Among 8 crystals of space group P4/mmm, a crystal with a shear modulus of 83 GPa within 4 GPa is sought. The shear modulus is calculated for one candidate at a time, with PBEsol in ABINIT. Earlier calculations give the formation energy of every candidate, as listed in the following table.

```
candidate  formation energy (eV/atom)
ZrTaCN                        −1.2562
ScAlN2                        −1.5887
ScGaN2                        −1.0646
Ba2ZrPbO6                     −2.5424
TiTaCN                        −1.2840
Ba2ZrSnO6                     −2.8298
RbKIBr                        −1.7402
ScInN2                        −0.9112
```

For crystals of space group P4/mmm, earlier results indicate that the shear modulus is mostly higher where the formation energy is higher. Candidates are chosen accordingly.

1. For ScAlN2, the first candidate, a shear modulus of 180 GPa is obtained.
2. A lower formation energy is sought because the last value is too high. The candidate Ba2ZrPbO6 (−2.5424 eV/atom) is taken and gives 82 GPa.

This crystal is therefore the one sought, and the search ends after two runs.